The biaxial strain in its plane at which W3MoSe8 (single layer) reaches a set band gap

At which biaxial strain in its plane does the band gap of W3MoSe8 (single layer) come to 1.390 eV, within 0.020 eV? The search answers this with r2SCAN calculations in GPAW. Calculations are available only at 0, +1, +2 and +3 %.

Run 1 is at 0 % and gives 1.589 eV. The first run used an extreme setting. Its value was too high. Only settings on one side remain. The next run uses +1 %. It gives 1.484 eV. A linear estimate from the last two runs puts the target near +1.9 %. The closest setting that can be used is +2 %. The run there gives 1.384 eV. This value is close enough to the target. The search is complete.